Which of 10 crystals of space group I-4 has a formation energy of -2.62 eV/atom, within 0.10 eV/atom? We calculate the formation energy one candidate at a time with PBEsol in VASP 6.6.1.

The table below lists the mean nearest-neighbour distance for each candidate, taken from earlier calculations.

<table>
<tr><th>candidate</th><th>mean nearest-neighbour distance (Å)</th></tr>
<tr><td>HfSn5N8</td><td>2.0463</td></tr>
<tr><td>HfGe5N8</td><td>1.8567</td></tr>
<tr><td>AlGaIn2Sb4</td><td>2.6976</td></tr>
<tr><td>Hg2GeSe4</td><td>2.4722</td></tr>
<tr><td>Ga5Sb4N</td><td>2.3070</td></tr>
<tr><td>HfSi5N8</td><td>1.7582</td></tr>
<tr><td>Ti2SiGeO8</td><td>1.7671</td></tr>
<tr><td>CdCu2GeSe4</td><td>2.4177</td></tr>
<tr><td>Al2InAgTe4</td><td>2.7214</td></tr>
<tr><td>ScPO4</td><td>1.6056</td></tr>
</table>

Among crystals of space group I-4, a larger mean nearest-neighbour distance has mostly gone with a higher formation energy in earlier results. We use that to guide the choice. To start, we calculate Al2InAgTe4 and get -0.20 eV/atom. Being too high, this points towards a smaller mean nearest-neighbour distance. The candidate Ti2SiGeO8, with a mean nearest-neighbour distance of 1.7671 Å, gives -2.63 eV/atom. This is the crystal we were looking for, so the search stops here.